Using PBEsol in VASP, we look for the pressure at which the lattice parameter c of LiCuPbN2 (P-4m2) equals 4.573 Å to within 0.010 Å. Only the settings 0, 4, 8 and 12 GPa can be computed, and the search is restricted to these values.

Our starting point is 8 GPa, which gives 4.424 Å. The result so far is too low, and pressure usually shortens the lattice parameters. On that basis the search continues with 4 GPa, which returns 4.492 Å.

The last two points, joined by a straight line, suggest about -0.8 GPa. We take the nearest available setting, 0 GPa, which gives 4.573 Å. With this result inside the tolerance, the search is complete. It took three runs in total.